Searching crystals of space group Amm2 for a target formation energy

We look for a formation energy of −1.02 eV/atom, within 0.07 eV/atom, among 11 crystals of space group Amm2. One crystal is calculated at a time. The method is LDA, and the program is SIESTA 5.4.2.

The table below lists the mean nearest-neighbour distance of each candidate. These values come from earlier calculations.

| candidate | mean nearest-neighbour distance (Å) |
|---|---|
| Zr2AlIn2CdNi4 | 2.537 |
| CdSn3O4 | 2.182 |
| IrWO5 | 1.879 |
| In5Cu3Sn3Sb | 2.707 |
| Ti3Cu5IrW | 2.537 |
| Nb3Cu2TeS6 | 2.362 |
| Mg7HgTe2Se6 | 2.585 |
| Ti3VSi8 | 2.457 |
| In5Ag3Sn3Sb | 2.836 |
| KTiSn2O6 | 1.994 |
| In5Au3Sn3Sb | 2.834 |

Earlier results for crystals of space group Amm2 show a trend. Those with a larger mean nearest-neighbour distance mostly have a higher formation energy. This trend guides the choice of candidates.

The search starts with CdSn3O4. The result is −1.37 eV/atom. The result is below the target. The next candidate should have a larger mean nearest-neighbour distance. That is Nb3Cu2TeS6, at 2.362 Å, which gives −0.99 eV/atom. This matches the target of −1.02 eV/atom within the tolerance. The search ends with this crystal.